The aim of this search is to find the pressure at which the density of TiCo2MoSi2 (Pmc2_1) reaches 7.117 g/cm³, within 0.020 g/cm³. Each setting is checked by a calculation with PBEsol in GPAW. Calculations are limited to a fixed set of settings, namely 0, 4, 8 and 16 GPa.

At 8 GPa, the starting point, the result is 7.301 g/cm³. The latest result is too high. The next setting is taken from the side indicated by the fact that pressure raises the density, so the search proceeds to 4 GPa, where the value is 7.188 g/cm³.

A linear estimate based on the last two runs gives about 1.5 GPa, and the run at the nearest available setting, 0 GPa, results in 7.070 g/cm³. Between 0 GPa and 4 GPa, two neighbouring settings, the result crosses the target of 7.117 g/cm³, although neither run lands within the tolerance. The workflow reports 0 GPa as the closest, with 7.070 g/cm³, and notes that interpolating linearly between the two results gives about 1.6 GPa.